## Finding the biaxial strain in the (0001) plane at which TaSe2 (CdI2 type) has a desired Fermi velocity

Calculations with r2SCAN+rVV10 in VASP were used to locate the biaxial strain in the (0001) plane at which the Fermi velocity of TaSe2 (CdI2 type) came to 6.4 ×10⁵ m/s, within 0.1 ×10⁵ m/s. Only the settings -4.5, -3, -1.5 and 0 % were available for the calculations.

The first run, at −3 %, gave 6.0 ×10⁵ m/s. With the value below the target and only one run available, the direction was unknown. A second run at −1.5 % gave 5.7 ×10⁵ m/s. Drawing a straight line through the last two points gave an estimate of about −5.0 %. The nearest available setting was −4.5 %, which gave 6.4 ×10⁵ m/s. This met the target of 6.4 ×10⁵ m/s within the tolerance, completing the search after three runs.